We ask at which biaxial strain in the (001) plane the volume per atom of SnPbTeSe (P4/mmm) reaches 33.3 Å³, within 0.2 Å³, and answer this with calculations using PBE in GPAW. Runs are available at -3, -1.5, 0, +1.5 and +3 % and at no other settings.

The first run, at -3 %, gives 29.9 Å³. The value so far is too low. Since stretching a crystal usually gives it more volume, the search moves to 0 %, which gives 31.7 Å³. From the last two runs, a linear estimate gives about +2.7 %. The nearest setting we can use is +3 %, which yields 33.4 Å³. This meets the target of 33.3 Å³ within the tolerance, so no further runs are needed.